# Screening of crystals of space group I4/mmm for a given volume per atom

Calculations with SevenNet-0+D3(BJ) in SevenNet 0.13.0 were used to find which of 8 crystals of space group I4/mmm has a volume per atom of 14.4 Å³, within 0.3 Å³. We calculated one candidate at a time.

The following table lists the mean atomic mass, which is known for every candidate.

```
candidate      mean atomic mass (u)
Rb2HgF4                          64
Ba4Zr2HfPbO12                    65
Cs2AlInBr2Cl4                    71
K2HgF4                           51
Cs2HgF4                          77
Li3Cl2F                          18
Ba3In2O6                         67
Ba4CdO5                          74
```

The search is guided by a trend seen in earlier results for crystals of space group I4/mmm. In these, a higher mean atomic mass is mostly accompanied by a larger volume per atom. The first candidate was Rb2HgF4, with a volume per atom of 21.1 Å³. The value was too high. The next candidate, K2HgF4, has a lower mean atomic mass of 51 u, and it gave 19.9 Å³. Since the value was above the target, we chose a crystal with a lower mean atomic mass. The choice was Li3Cl2F, at 18 u, which gave 13.9 Å³. The search ended without a match. Given the results so far and the rule that guided the search, the wanted crystal should have a mean atomic mass between 18 u and 51 u. None of the untried candidates falls within this interval. The closest result was that of Li3Cl2F, at 13.9 Å³.